Setting the volume per atom of WO3 (P6/mmm) through the choice of share of W replaced by Mo

Find the share of W replaced by Mo for which the volume per atom of WO3 (P6/mmm) is 15.632 Å³, to within 0.008 Å³. The volume per atom comes from SevenNet-l3i5 calculations in SevenNet. The available settings are 0, 33.3, 66.7 and 100 %. There are no runs at any other setting.

First run, at 66.7 %: 15.576 Å³. 33.3 % next, since the result is too low and a single run shows no direction. It gives 15.631 Å³. That is close enough to 15.632 Å³, within the tolerance, so the search ends after two runs.